The goal is an electron affinity of 3.877 eV, within 0.060 eV. We test 10 films with (11-20) faces one by one, using PBE in GPAW. Structural relaxation was done separately, with PBEsol. The table lists the band gap of each candidate, taken from earlier calculations.

```json
[
  {"candidate": "Ge3TeSeS(11-20)", "crystal structure": "P3m1", "film": "9.9 Å", "band gap (eV)": 0.575},
  {"candidate": "ZnCdTeSe(11-20)", "crystal structure": "P3m1", "film": "4.3 Å", "band gap (eV)": 2.631},
  {"candidate": "Zn2Cd2S3O(11-20)", "crystal structure": "–", "film": "8 Å, O at the surface", "band gap (eV)": 1.834},
  {"candidate": "SrZn2SbAs(11-20)", "crystal structure": "P3m1", "film": "4.3 Å", "band gap (eV)": 1.471},
  {"candidate": "InBP2(11-20)", "crystal structure": "P3m1", "film": "7.2 Å", "band gap (eV)": 0.577},
  {"candidate": "HgS(11-20)", "crystal structure": "wurtzite", "film": "8.3 Å", "band gap (eV)": 1.014},
  {"candidate": "Pb2SeS(11-20)", "crystal structure": "P3m1", "film": "5.0 Å", "band gap (eV)": 1.728},
  {"candidate": "ScAgS2(11-20)", "crystal structure": "R3m", "film": "3.7 Å", "band gap (eV)": 1.934},
  {"candidate": "B3PN2(11-20)", "crystal structure": "P3m1", "film": "5.5 Å", "band gap (eV)": 1.098},
  {"candidate": "Hg3Te2Se(11-20)", "crystal structure": "P3m1", "film": "6.8 Å", "band gap (eV)": 0.777}
]
```

For films with (11-20) faces, band gap and electron affinity mostly move in opposite directions in earlier results. A larger band gap therefore suggests a smaller electron affinity.

First, InBP2(11-20): the electron affinity is 4.241 eV.

Too high, so a crystal with a larger band gap is tried: HgS(11-20), at 1.014 eV, which gives 4.686 eV.

Against expectation, HgS(11-20) moved the result away from the target. Band gap is only part of the picture. The search continues. Since the value is too high, we try Zn2Cd2S3O(11-20). Its band gap of 1.834 eV is larger. The result is 4.035 eV.

The last two results suggest, by a linear estimate, a band gap of about 2.033 eV. ScAgS2(11-20) is closest among those left, at 1.934 eV. It yields 3.881 eV.

This crystal is the one sought, and the search stops.